Our question is this: which strain along [111] under uniaxial stress brings the maximum zone-centre phonon frequency without LO shift of BeSe (zinc blende) to 516 cm⁻¹, to within 1 cm⁻¹? To find out, we run calculations with PBEsol in VASP. Only the settings -1.5, -0.75, 0, +0.75 and +1.5 % can be used for the runs, so we have to pick from this list.

The first run, at 0 %, gives 509 cm⁻¹. Since the value is too low and we do not yet know which way to go, we add a run at -1.5 %, which gives 523 cm⁻¹.

A linear estimate based on the last two runs points to about -0.75 %. At -0.75 %, the nearest available setting, the result is 516 cm⁻¹. This result is within the tolerance, and we are done after three runs.

For an overview, the following table collects all the runs in the order they were carried out.

```
strain (%)  max. phonon at Γ, no LO shift (cm⁻¹)
0                                            509
-1.5                                         523
-0.75                                        516
```